# Search over strain along [010] under uniaxial stress for a chosen mean nearest-neighbour distance of Zr3TiSi4 (Pm)

This entry records a search over strain along [010] under uniaxial stress for Zr3TiSi4 (Pm). The target is a mean nearest-neighbour distance of 2.5361 Å, within 0.0010 Å, and each run is a PBEsol calculation in GPAW. The available runs cover -3, -2, -1 and 0 % and nothing in between.

My first calculation is at −1 %. It gives 2.5516 Å. With the value too high, I used what is known from physics: stretching a crystal usually moves its atoms apart. That pointed me to −3 %, and the run gave 2.5361 Å. This result meets the target within the tolerance, and two runs were enough.